This part of the data set looks for a crystal among 11 crystals that contain tin whose elastic constant C11 is 81.0 GPa, to within 10.0 GPa. Candidates are calculated one after the other with SevenNet-l3i5+D3(BJ) in SevenNet. Earlier calculations give the formation energy of each candidate, and these values are listed in the following table.

\begin{tabular}{lr}
\hline
candidate & formation energy (eV/atom) \\
\hline
Cd2GeSnO6 (R3) & -1.46 \\
SnSb2Te2Se2 (R3m) & -0.26 \\
Cs2SnI3Cl3 (R3m) & -1.44 \\
Cs2SnI4Br2 (I4/mmm) & -1.32 \\
ZnSnO2 (I4mm) & -1.26 \\
ZnSnO2 (P4/nmm) & -1.20 \\
Zn2GeSnO6 (R3) & -1.58 \\
Ba2SnPbO6 (Fm-3m) & -2.04 \\
Pt2SnS6 (P-31m) & -0.47 \\
SnSe2 (CdI2 type) & -0.37 \\
CdSnO3 (R32) & -1.47 \\
\hline
\end{tabular}

Earlier results for crystals that contain tin show that those with a higher formation energy mostly have a lower elastic constant C11, and this guided the choice of candidates.

A first calculation, for Cd2GeSnO6, returns 309.9 GPa. Being above the target, this calls for a higher formation energy. The next candidate is therefore SnSb2Te2Se2, whose formation energy of −0.26 eV/atom leads to 71.3 GPa. This crystal is the one that was looked for, and the search stopped here.